## Screening crystals that contain lanthanum for a target formation energy

The search covers 15 crystals that contain lanthanum, and ends when a candidate with a formation energy of -3.21 eV/atom, within 0.10 eV/atom, is found. Each PBE calculation is done in GPAW. Each candidate's mean nearest-neighbour distance is already known from earlier work and is given in the table below.

| candidate | mean nearest-neighbour distance (Å) |
|---|---|
| LaCuNCl (R3m) | 2.0604 |
| LaAgSeO (P3m1) | 2.4818 |
| BaLaZn2Ge2 (P-6m2) | 2.8117 |
| La2TiGaS6 (Fm-3m) | 2.5726 |
| La2YAlO6 (P4/mmm) | 2.1282 |
| KLaAl2Ge2 (Pmm2) | 2.7822 |
| LaFePtGe2 (I-4m2) | 2.6599 |
| LaYGa4Rh6 (P6/mmm) | 2.6353 |
| LaGa3Pd2 (P6/mmm) | 2.7624 |
| NaSrLaWO6 (F-43m) | 2.1953 |
| KSrLaWO6 (F-43m) | 2.2021 |
| LaRe2SiC (Cmcm) | 2.2453 |
| LaYAl2O6 (P4/mmm) | 2.0293 |
| La2Al4Ag3Pd3 (Amm2) | 2.7410 |
| KLaMgWO6 (F-43m) | 2.1176 |

Candidates are picked using a trend seen in earlier results for crystals that contain lanthanum, where a larger mean nearest-neighbour distance mostly goes with a higher formation energy.

1. The search starts with KLaAl2Ge2, which gives -0.32 eV/atom.
2. The result exceeds the target, so a crystal with a smaller mean nearest-neighbour distance is needed. LaYAl2O6, with 2.0293 Å, gives -3.20 eV/atom.

This is the crystal that matches -3.21 eV/atom, so the search finishes here.